# How the share of Sc replaced by Y changes the density of CuScO2 (R-3m)

Our task concerns CuScO2 (R-3m). We look for the share of Sc replaced by Y at which its density is 4.656 g/cm³, within 0.040 g/cm³. The calculations use HSE06 and run in the unnamed plane-wave code. Keep in mind that only a few settings are available. They are 0, 33.3, 66.7 and 100 %.

Let us start with 66.7 %. The result is 4.881 g/cm³.

The target is lower than this. With only one run, the direction is unknown. So we also calculate at 100 %, which yields 4.995 g/cm³.

The last two runs define a straight line. That line hits the target near 1 %. We run at 0 %, the nearest setting, and obtain 4.563 g/cm³.

A linear estimate from the last two runs points to about 22 %. We cannot use that exact value. The closest setting is 33.3 %, and it gives 4.738 g/cm³.

Between 0 % and 33.3 % there are no more settings to try. The target of 4.656 g/cm³ sits between their two results. Both results fall outside the tolerance. We report 33.3 % as the closest, with 4.738 g/cm³. A straight line through both results meets the target near 18 %.